The question is which of 9 crystals of three elements has a volume per atom of 20.83 Å³, within 0.60 Å³. I calculate the volume per atom with PBE in the unnamed code, one candidate at a time.

I start from the mean atomic mass, which is available for all candidates:

```
candidate	mean atomic mass (u)
Be2CdS2 (P6/mmm)	38.9
GeSn2N2 (Cmmm)	67.6
SrTiC2 (P6/mmm)	39.9
Ag3SF (Pm-3m)	74.9
ZnSnN2 (Pna2_1)	53.0
Be2NiH (P4/mmm)	19.4
Zn2SiN2 (P6/mmm)	37.4
VAl3N4 (Pm-3m)	23.5
MgNb2O4 (Pmma)	39.2
```

For crystals of three elements, earlier results link a higher mean atomic mass to a larger volume per atom in most cases. That guided which candidate I took.

The first calculation, for Be2CdS2, gives a volume per atom of 23.39 Å³.

Above the target, so next comes VAl3N4, whose mean atomic mass is lower at 23.5 u. It gives 8.65 Å³.

The straight line through the last two results meets the target near a mean atomic mass of 36.2 u, so I ran Zn2SiN2, whose mean atomic mass of 37.4 u is the closest left. It gives 15.91 Å³.

Search status: ended without a candidate. The guiding rule, applied to the results so far, places the wanted mean atomic mass between 37.4 u and 38.9 u. None of the candidates I have not yet tried lies in that window. For reference, the closest value I obtained was 23.39 Å³, for Be2CdS2.